**Picking a crystal with a given minimum direct gap from crystals of four elements**

This search goes through 11 crystals of four elements to find one with a minimum direct gap of 7.3 eV, within 0.1 eV. The minimum direct gap is calculated for one candidate at a time, using HSE06 in the unnamed plane-wave code. All geometries were relaxed with PBEsol beforehand.

For each candidate the mean atomic mass is already available:

\begin{tabular}{lrr}
\hline
candidate & structure & mean atomic mass (u) \\
\hline
In4TeSeC2 & R3m & 86.2 \\
AlGa2SbAs2 & P3m1 & 73.0 \\
LaAgSO & P3m1 & 73.7 \\
ZnHgTeSe & R3m & 118.1 \\
CsPH2O4 & P2\_1 & 28.7 \\
ZrGePb2O6 & Amm2 & 67.4 \\
Cd2Sn2Sb3P & C2 & 107.3 \\
Y2GaInN4 & R3m & 52.3 \\
TiMnRhGe & F-43m & 69.6 \\
Zn4Cd3SnO8 & Cm & 52.8 \\
NbInPb2O6 & Amm2 & 71.8 \\
\hline
\end{tabular}

The choice is guided by a trend seen in earlier results for crystals of four elements: the ones with a higher mean atomic mass mostly have a smaller minimum direct gap.

Our first calculation is for Cd2Sn2Sb3P. The result is 0.3 eV. Too low, so the next candidate should have a lower mean atomic mass. We take CsPH2O4 (28.7 u) and get 7.3 eV. So this crystal matches within the tolerance, and the search stops here.